The question taken up next concerns Ge3N4 (P6_3/m): which biaxial strain in the (0001) plane gives it a mean nearest-neighbour distance of 1.8477 Å, to within 0.0010 Å? It is settled by calculations with PBEsol in the unnamed plane-wave code. Calculations are available at -1.5, -0.75, 0, +0.75 and +1.5 % and at no other settings.

A first calculation is made at 0 % and returns 1.8370 Å. So far the result is too low. It is known that stretching a crystal usually moves its atoms apart, and this points the search toward +1.5 %. The value there is 1.8478 Å. With this result inside the tolerance, the search stops here, having taken two runs. By interpolation between the runs, a value of exactly 1.8477 Å lies at about +1.486 %.